The question is at which share of Ti replaced by Al the volume per atom of Ti2O3 (R-3c) reaches 8.811 Å³, within 0.090 Å³. I answered it with PBE calculations in VASP 6.6.1. Keep in mind that runs are only possible at 0, 25, 50, 75 and 100 %, so the answer has to be one of those settings.

Starting at 0 %, the result is 10.549 Å³. Since the first run used an extreme setting and its value was too high, the search can only move one way from there. The next run, with 25 %, gave 10.172 Å³. That moved the right way but not far enough, so the next run is further on, at 50 %. It gives 9.750 Å³. Right direction, not enough distance. Going further to 75 % gives 9.302 Å³. That was a step in the right direction but too small. At 100 %, further on, the result is 8.755 Å³. That's within the tolerance, so the search is done. Interpolated between the runs, the setting for exactly 8.811 Å³ is about 97.4 %.